**Finding the pressure that gives B4As2PN (Pmm2) a target density**

We want the pressure at which B4As2PN (Pmm2) has a density of 3.719 g/cm³, to within 0.020 g/cm³. The runs use GFN1-xTB in tblite 0.8.0. The available settings are 0, 1.5, 3, 4.5 and 6 GPa. There are no runs at any other setting.

We start at 0 GPa. That gives 3.418 g/cm³. We know that pressure raises the density. With the current value too low, that points to 1.5 GPa, and the run there gives 3.586 g/cm³. Draw a straight line through the last two points: it hits the target near 2.7 GPa. We take 3 GPa, the closest setting, and get 3.714 g/cm³. This lies within the tolerance of the target, and the search is done.